A volume per atom of 25.0 Å³, within 0.5 Å³, is the target of this search among 8 crystals that contain yttrium. For each candidate, the volume per atom is obtained from a separate PBE+D3(BJ) calculation in the unnamed code.

For all candidates, the mean atomic mass is available in advance, as listed below.

| candidate | mean atomic mass (u) |
|---|---|
| Y2CF2 (P-3m1) | 46 |
| YPt2S4 (P-3m1) | 87 |
| YZr2 (R-3m) | 90 |
| YN (rock salt) | 51 |
| YCu (CsCl type) | 76 |
| YSb (rock salt) | 105 |
| Y2N (P4/mmm) | 64 |
| YTe (WC type) | 108 |

The choice of candidates is guided by earlier results for crystals that contain yttrium, in which a higher mean atomic mass mostly goes with a larger volume per atom.

1. A first calculation is made for YTe, yielding 28.4 Å³.
2. A lower mean atomic mass is sought in the next candidate because the last result lies above the target. This leads to YZr2, with 90 u, which gives 24.9 Å³.

The search ends here, since this crystal reaches the target of 25.0 Å³ within the tolerance after two runs.